The task is to find a crystal among 11 crystals that contain rhodium whose Fermi velocity is 3.18 ×10⁵ m/s. A deviation of 0.04 ×10⁵ m/s is allowed. We calculate one candidate after another with vdW-DF-cx in SIESTA 5.4.2. Before these calculations, all structures were relaxed with PBEsol.

The table below lists the candidates with their known mean atomic mass.

| candidate | structure | mean atomic mass (u) |
|---|---|---|
| Co2RhIr | P3m1 | 103.2 |
| CoRh | C2/m | 80.9 |
| CoRh | WC type | 80.9 |
| Ni2RhMo | P3m1 | 79.1 |
| Co2NiRh | P3m1 | 69.9 |
| Co2RhRu | P3m1 | 80.5 |
| CoRh | R-3m | 80.9 |
| Co3Rh | R-3m | 69.9 |
| CoRh | CsCl type | 80.9 |
| RhIr2Mo | P3m1 | 145.8 |
| Co2RhMo | P3m1 | 79.2 |

Earlier results for crystals that contain rhodium show a trend. Those with a higher mean atomic mass mostly have a higher Fermi velocity. We use this to choose the next candidate.

We start with RhIr2Mo. The result is 4.50 ×10⁵ m/s.

We are above the target. Next is Co2RhIr, with a lower mean atomic mass of 103.2 u. Its result is 3.51 ×10⁵ m/s.

This is too high. So we pick a crystal with a lower mean atomic mass: CoRh (WC type), with 80.9 u. It gives 3.17 ×10⁵ m/s.

The result is close enough to the target. This crystal is the answer.